Using the unnamed code with PBEsol, I determine which of 13 point defects in crystals that contain silicon has a maximum gap near the Fermi level of 3.833 eV, to within 0.200 eV, by calculating one candidate after another. For each candidate the distance to the site's neighbours is available from earlier calculations and is listed here.

| candidate | crystal structure | defect | mean distance to neighbours (Å) |
|---|---|---|---|
| SiGeO4 | C222_1 | N-doped, cell of 24 atoms | 1.772 |
| LuScSi2O7 | C2 | Ga-doped, cell of 44 atoms | 1.822 |
| ZnCu2SiSe4 | Pmn2_1 | 25% Cd | 2.621 |
| MgCdSiSnO6 | R3 | Sb-doped, cell of 40 atoms | 2.298 |
| MgSiN2 | Pna2_1 | B-doped, cell of 32 atoms | 1.607 |
| MgSiP2 | I-42d | Ag-doped, cell of 40 atoms | 2.479 |
| SiO2 | P4_12_12 | 6.25% Fe | 1.765 |
| MgSiO3 | C2/c | 12.5% Sb | 1.993 |
| SiC | R3m | 3.12% Ga | 1.990 |
| Si5GeN8 | I-4 | Ga-doped, cell of 56 atoms | 1.916 |
| Ba3SiO5 | I4/mcm | Sb-doped, cell of 36 atoms | 1.961 |
| Si2CO6 | C2 | 25% B | 1.452 |
| TiSiC2 | R3m | Sc-doped, −1% biaxial strain in the (0001) plane, cell of 64 atoms | 2.136 |

Among point defects in crystals that contain silicon, a larger distance to the site's neighbours has mostly gone with a smaller maximum gap near the Fermi level in earlier results. I let this guide my choice. I start with N-doped SiGeO4. Its maximum gap near the Fermi level comes out as 2.829 eV. The last value is too low. I continue with B-doped MgSiN2, whose distance to the site's neighbours of 1.607 Å is smaller, and get 3.821 eV. With this crystal the target is met, and I end the search after two runs.